# Finding the pressure that gives CeO (R3m) a chosen lattice parameter a

PBEsol calculations in VASP are used to find the pressure at which the lattice parameter a of CeO (R3m) equals 3.7385 Å to within 0.0040 Å. Runs are available at 0, 3, 6 and 9 GPa and at no other settings.

The search opens with a run at 0 GPa, which gives 3.8152 Å. The value obtained so far is too high. Since pressure usually shortens the lattice parameters, the next run uses 3 GPa, which gives 3.7857 Å.

A straight line through the last two runs reaches the target at about 7.8 GPa. The nearest available setting is 9 GPa, which gives 3.7377 Å. This is within the tolerance, so the search is complete.

Below is a summary of all runs described in this section, in the order in which they were carried out.

```
pressure (GPa)   a (Å)
0               3.8152
3               3.7857
9               3.7377
```